This section finds the pressure that gives TaVS5 (I4mm) a mean nearest-neighbour distance of 2.186 Å. The tolerance is 0.004 Å. PET-OMat-S calculations in UPET 0.3.1 are used. The choice of setting is limited to 0, 1.5, 3, 4.5 and 6 GPa.

At 1.5 GPa, the first run gives 2.223 Å. The value so far is too high. Since pressure usually brings the atoms closer together, the next setting is 4.5 GPa. It gives 2.185 Å. This is within the tolerance, so the search ends.